**Finding the biaxial strain in the (001) plane that gives BaCu2SnSe4 (Ama2) a chosen volume per atom**

The question is which biaxial strain in the (001) plane brings the volume per atom of BaCu2SnSe4 (Ama2) to 26.771 Å³, within 0.060 Å³. Calculations with PBE in VASP answer it. The available settings are -3, -2, -1 and 0 %. No others can be run.

The first run, at 0 %, gives 27.542 Å³. So far the result is too high. Since stretching a crystal usually gives it more volume, the next setting is -1 %. It gave 27.162 Å³. A straight line through the last two results points to roughly -2.0 %. The next run uses -2 %, the nearest setting. It yields 26.787 Å³. This is within the tolerance. The search ends.